Screening crystals that contain hafnium for a target volume per atom

The question here is which of 11 crystals that contain hafnium has a volume per atom of 17.21 Å³, within 0.40 Å³, where the volume per atom is calculated with PBEsol in VASP 6.6.1 one candidate at a time. For guidance, the table below gives the known mean atomic mass of each candidate.

\begin{tabular}{lrr}
\hline
candidate & structure & mean atomic mass (u) \\
\hline
CaHf2W2S6 & P4/mmm & 87 \\
HfSnSe4 & P-4m2 & 102 \\
HfTi2SiO8 & P2/m & 36 \\
Hf3V2Al3 & P6\_3/mcm & 90 \\
HfNb2VN4 & Pmm2 & 59 \\
HfTa2CN2 & P-3m1 & 97 \\
HfZnO3 & R3c & 58 \\
HfMn6Ge6 & P6/mmm & 73 \\
HfMoSi4 & F222 & 64 \\
Hf2TiNbSi4 & Pmmm & 76 \\
Hf5C5O2 & C2/m & 82 \\
\hline
\end{tabular}

To pick candidates, we rely on what earlier results for crystals that contain hafnium show: those with a higher mean atomic mass mostly also have a larger volume per atom.

Starting with HfNb2VN4, the volume per atom is 10.15 Å³.

Because the result is too low, we choose Hf3V2Al3 next, whose mean atomic mass of 90 u is higher. Its value is 17.02 Å³.

With this result the search is complete, as this crystal is the one we set out to find.